Which of these 13 crystals of space group P-3m1 has a maximum zone-centre phonon frequency without LO shift of 628 cm⁻¹, within 20 cm⁻¹? We find out by calculating maximum zone-centre phonon frequency without LO shift for one candidate after another with PET-OMat-S in UPET 0.3.1.

From earlier calculations we already know the mean nearest-neighbour distance for every candidate. The table lists them.

```
candidate	mean nearest-neighbour distance (Å)
CrMo5N6	2.147
CrAgTe2	2.842
NaLiIn2Te2	3.253
Mn2Fe	2.503
Ag2Pb3	3.070
Ti2VCN2	2.111
Cu5AuSn6	2.646
Co2Pd	2.493
Co2PdSi6	2.311
KIrS2	2.612
In2CuAuSn4	2.826
Hf5VC4	2.214
Rb4PdPtC4	2.189
```

Here's a helpful pattern: among crystals of space group P-3m1, the mean nearest-neighbour distance and the maximum zone-centre phonon frequency without LO shift tend to move in opposite directions. A larger mean nearest-neighbour distance mostly means a lower maximum zone-centre phonon frequency without LO shift.

Starting with Mn2Fe, the result is 222 cm⁻¹. This is too low. A crystal with a smaller mean nearest-neighbour distance is next. This is Rb4PdPtC4, with a mean nearest-neighbour distance of 2.189 Å. It gives 1801 cm⁻¹. A straight line through the last two results puts the target at a mean nearest-neighbour distance of about 2.422 Å. The closest remaining candidate is Co2Pd, at 2.493 Å, and it gives 281 cm⁻¹. The linear estimate from the last two results says mean nearest-neighbour distance should be about 2.424 Å. We take Co2PdSi6, with 2.311 Å, the closest left, and get 368 cm⁻¹. Too low. Next is Hf5VC4, whose mean nearest-neighbour distance is smaller at 2.214 Å, and it gives 636 cm⁻¹. This one meets the target of 628 cm⁻¹ within the tolerance, which makes it the crystal we were after.